The bulk modulus of crystals that contain tin and selection of a candidate with the target value

Which of 10 crystals that contain tin has a bulk modulus of 39 GPa, within 4 GPa, was determined by calculating the bulk modulus of the candidates one by one with MACE-MPA-0 in MACE. For each candidate, the mean nearest-neighbour distance obtained in earlier calculations is summarized in the table below.

| candidate | structure | mean nearest-neighbour distance (Å) |
|---|---|---|
| Hf3Si2GeSn2O16 | Pmm2 | 1.90 |
| Si6SnC | P-42m | 2.15 |
| CdSnTeSe | R3m | 2.99 |
| GeSnO4 | I-4m2 | 1.95 |
| Sn4PbSe5 | I4/mmm | 3.01 |
| Ge7SnPb4 | Cm | 2.60 |
| LuAuSn | half-Heusler | 2.88 |
| GeSn8C | Imm2 | 2.63 |
| HfFe5Ge2Sn2 | Cm | 2.54 |
| GeSn2C | R3m | 2.32 |

The choice of the next candidate was based on earlier results for crystals that contain tin, according to which a larger mean nearest-neighbour distance is mostly accompanied by a lower bulk modulus.

The search was started with GeSn2C, giving 73 GPa.

Since the value exceeded the target, Ge7SnPb4, with a larger mean nearest-neighbour distance of 2.60 Å, was calculated next, yielding 37 GPa.

Agreement within the tolerance was thereby obtained, and the search among the crystals was ended after two runs.